### Which biaxial strain in the plane normal to [111] gives the target band gap for BaTiO3 (cubic perovskite)

The target was a band gap of 1.74 eV for BaTiO3 (cubic perovskite), with a tolerance of 0.01 eV, and the setting to find was the biaxial strain in the plane normal to [111]. All runs used PBE in the unnamed code. Runs were possible at 0, +0.5, +1, +1.5, +2 and +2.5 % and at no other settings.

The starting point was 0 %, and the run there gave 1.78 eV. The result from the first run, made at an end setting, was too high. Because no setting existed past that end, the search could only continue in one direction, and +0.5 % gave 1.74 eV. That matched the target of 1.74 eV within the tolerance, so I stopped.